## The biaxial strain in the (10-10) plane at which ZnCd3SeS3 (R3m) reaches a given maximum zone-centre phonon frequency without LO shift

At what biaxial strain in the (10-10) plane does the maximum zone-centre phonon frequency without LO shift of ZnCd3SeS3 (R3m) come to 408.04 cm⁻¹, within 0.40 cm⁻¹? This is answered by calculations with Stillinger-Weber, carried out in LAMMPS. Calculations exist at 0, +0.8, +1.6 and +2.4 %. Settings in between were not run.

The first run, at 0 %, gives 410.81 cm⁻¹. The first run used a setting at one end of the available range, and its value came out too high. Only settings on one side of it remain, so the next run uses +0.8 %. It gives 408.07 cm⁻¹. This is within the tolerance, so the search ends at +0.8 % with 408.07 cm⁻¹, after two runs in total.